## Searching among silicon-doped crystals that contain phosphorus for a set value of substitution energy

Among 13 silicon-doped crystals that contain phosphorus, which one has a substitution energy of 1.08 eV? The tolerance is 0.06 eV. Candidates are calculated one after another with SevenNet-l3i5 in SevenNet. Earlier calculations give the change in volume per atom for every candidate. The following table lists them.

| candidate | crystal structure | defect | change in volume (%) |
|---|---|---|---|
| BaCu2AsP | I4mm | Si-doped, cell of 25 atoms | -2.319 |
| ZnSnP2 | P-4m2 | Si-doped, cell of 32 atoms | 0.475 |
| Al2PN | P3m1 | Si-doped, cell of 36 atoms | 4.429 |
| BPO4 | I-4 | Si-doped, cell of 30 atoms | 2.640 |
| Al2Ga4As3P3 | Pm | Si-doped, cell of 24 atoms | 1.251 |
| Al2SbP | P-4m2 | Si-doped, cell of 32 atoms | -1.459 |
| Al6Sb3AsP2 | Cm | Si-doped, cell of 48 atoms | 0.066 |
| Al3GaAs3P | R3m | Si-doped, cell of 32 atoms | -0.425 |
| AlGaInP3 | P3m1 | Si-doped, cell of 36 atoms | -0.562 |
| AlGa5PN5 | R3 | Si-doped, cell of 24 atoms | -0.841 |
| GaInP2 | Pmn2_1 | Si-doped, −2.25% biaxial strain in the (001) plane, cell of 32 atoms | -0.300 |
| AlInSbP | Cm | Si-doped, cell of 24 atoms | -0.397 |
| Ga5BP6 | P3m1 | Si-doped, cell of 36 atoms | 0.550 |

Among silicon-doped crystals that contain phosphorus, a larger change in volume per atom mostly goes with a higher substitution energy. The search uses this rule to choose the next candidate. The search begins with Si-doped Al6Sb3AsP2, which gives a substitution energy of 1.37 eV. The result exceeds the target. So we choose Si-doped AlGaInP3, whose change in volume per atom is smaller at -0.562 %. Its result is 1.04 eV. The tolerance is met by this crystal. The search took two runs in total.